The task is to find, among 11 crystals of four elements, a crystal with a bulk modulus of 141.8 GPa, to within 8.0 GPa, calculating one candidate at a time with PET-OMat-S in UPET.

Each candidate's volume per atom is already known from earlier calculations, and the table below lists them:

```
candidate,volume per atom (Å³)
Ta5WC2N4 (Cm),11.62
ZrTi6C2N5 (Cm),10.21
Nb2FeCoS2 (Pm),15.11
ZrHfCrN3 (I4mm),11.12
MgBe3HgS5 (R3m),18.27
Ta2WMoP4 (Pm),15.46
NaTaH3O (P-1),11.71
Co2NiPtSi8 (R3m),13.77
AlGa2SbP2 (P3m1),23.65
RbMg4ScAs4 (P2/m),24.26
Al2In2As3P (Pmm2),25.57
```

For crystals of four elements, earlier results show that the volume per atom and the bulk modulus mostly move in opposite directions, with a larger volume per atom going along with a lower bulk modulus, and that guides the search. Beginning with ZrTi6C2N5, we get a bulk modulus of 251.2 GPa. We're above the target, so we pick MgBe3HgS5, whose volume per atom of 18.27 Å³ is larger. That gives 68.5 GPa. The linear estimate from the last two results is a volume per atom of about 15.04 Å³. Of those left, Nb2FeCoS2 is nearest, with 15.11 Å³, and it comes out at 136.1 GPa. That settles it: this crystal is the one we were looking for.